Task: find which of 10 hydrogen-doped crystals has a substitution energy of 5.1 eV within 0.1 eV, calculating the substitution energy with PBE in VASP for one candidate at a time.

The table lists the change in volume per atom of every candidate, as known from earlier calculations.

| candidate | crystal structure | defect | change in volume (%) |
|---|---|---|---|
| YAuO2 | P6_3/mmc | H-doped, −1.5% biaxial strain in the (0001) plane, cell of 32 atoms | -1.31 |
| HfN | rock salt | H-doped, cell of 32 atoms | -0.08 |
| Hf4CN3 | Pm-3m | H-doped, cell of 32 atoms | 0.05 |
| CrF3 | R-3c | H-doped, cell of 32 atoms | -0.70 |
| CoNiO2 | R-3m | H-doped, cell of 28 atoms | -1.82 |
| YNbO4 | P2/c | H-doped, cell of 24 atoms | 0.03 |
| SiC | Pmm2 | H-doped, +2.4% biaxial strain in the (010) plane, cell of 32 atoms | -0.44 |
| LiTiO2 | P4/mmm | H-doped, cell of 32 atoms | 0.52 |
| Ca3SnO | Pm-3m | H-doped, cell of 35 atoms | 1.06 |
| ZnCr2O4 | I4_1/amd | H-doped, cell of 28 atoms | -0.70 |

Guide: for hydrogen-doped crystals, earlier results show a higher substitution energy mostly where the change in volume per atom is larger. For H-doped ZnCr2O4, tried first, the substitution energy comes out at 4.6 eV. The result is too low. H-doped SiC, with the larger change in volume per atom of -0.44 %, follows and gives 2.0 eV. Against the rule of thumb, H-doped SiC lands further from the target. Change in volume per atom alone does not decide, and the search goes on. To raise the result, H-doped Ca3SnO is chosen, whose change in volume per atom is larger (1.06 %). Its value is 5.9 eV. By a straight line through the last two results, the target lies at a change in volume per atom of about 0.75 %, so H-doped LiTiO2 (0.52 %) is next: 5.1 eV. This is the crystal sought. The search took four runs.